Which of these 11 chlorine-doped crystals has a change in volume per atom of 3.6 %, within 0.2 %? We'll check them one by one, using PBEsol in the unnamed code. We already know the distance to the site's neighbours of each candidate from earlier calculations. Here they are.

| candidate | crystal structure | defect | mean distance to neighbours (Å) |
|---|---|---|---|
| Sr2NbAlO6 | Fm-3m | Cl-doped, cell of 40 atoms | 2.2489 |
| Cr4InCuSe8 | F-43m | Cl-doped, cell of 28 atoms | 2.6070 |
| AlGaCu2S4 | I-42m | Cl-doped, cell of 32 atoms | 2.5510 |
| CsOs2O6 | Fd-3m | Cl-doped, cell of 36 atoms | 2.4200 |
| HfTi2N3 | P-3m1 | Cl-doped, cell of 24 atoms | 2.4055 |
| ZnTe | zinc blende | Cl-doped, cell of 32 atoms | 2.6171 |
| FeSbO4 | Cmmm | Cl-doped, cell of 24 atoms | 2.4114 |
| TaNbO5 | Pm | Cl-doped, cell of 28 atoms | 2.4223 |
| MgSiN2 | Pna2_1 | Cl-doped, cell of 32 atoms | 2.2940 |
| ZnGa2S4 | I-4 | Cl-doped, cell of 35 atoms | 2.5069 |
| BaRuO3 | P6_3/mmc | Cl-doped, cell of 30 atoms | 2.3651 |

We look at earlier results for chlorine-doped crystals. Those with a larger distance to the site's neighbours mostly show a smaller change in volume per atom. So we choose with that in mind. The first run is Cl-doped TaNbO5, and it gives 0.8 %. That's below the target. We go for a smaller distance to the site's neighbours: Cl-doped Sr2NbAlO6, with 2.2489 Å. Result: 3.5 %. So this is the crystal we were looking for.